## ReMoSeS3 (P3m1): finding the right pressure for a target mean nearest-neighbour distance

Here's the question. At what pressure does the mean nearest-neighbour distance of ReMoSeS3 (P3m1) reach 2.422 Å, within 0.001 Å? We answer it with rev-vdW-DF2 calculations in VASP. Runs are possible at 0, 2, 4 and 6 GPa. That's the full list.

We start at 0 GPa. That gives 2.428 Å. So far the value is too high. We know that pressure usually brings the atoms closer together. So the next setting is 4 GPa. It gives 2.416 Å.

A linear estimate from the last two runs says about 2.0 GPa. Closest available is 2 GPa. It gives 2.422 Å. That is close enough to 2.422 Å. The search is done after three runs.

This table collects the runs we just went through, in order.

```
pressure (GPa),mean nearest-neighbour distance (Å)
0,2.428
4,2.416
2,2.422
```